Calculations with r2SCAN, performed in VASP, were used to establish at which biaxial strain in the (0001) plane the in-plane stress of Cd4TeSe2S (P3m1) came to 1.21 GPa within a tolerance of 0.10 GPa. Runs were possible only at the following settings: -1.5, -0.75, +0.75 and +1.5 %.

The first run, at +0.75 %, gave 0.60 GPa. The current value was too low, and because more stretching needs more tensile stress, the search turned to the side this implied. At +1.5 % the result was 1.18 GPa. With 1.18 GPa at +1.5 %, the target of 1.21 GPa was met. In total, two runs were made.